# Adjustment of the volume per atom of AlGa2N3 (P3m1) by variation of biaxial strain in the (0001) plane

Calculations with r2SCAN in VASP 6.6.1 were used to establish at which biaxial strain in the (0001) plane the volume per atom of AlGa2N3 (P3m1) comes to 11.43 Å³, with a tolerance of 0.03 Å³. Of all conceivable settings, runs are possible only at 0, +1, +2 and +3 %.

The search was started at 0 %, where a value of 11.09 Å³ was obtained. As the result is too low and stretching a crystal usually gives it more volume, the search was moved accordingly. With +1 %, 11.27 Å³ was obtained. From a straight line through the last two points, the target is expected at approximately +1.9 %, so the nearest available setting, +2 %, was used next, giving 11.45 Å³. This is within the tolerance of the target, and the search was ended after three runs.

All runs described above are listed in the following table in the order in which they were carried out.

```
strain (%)  volume per atom (Å³)
0                          11.09
1                          11.27
2                          11.45
```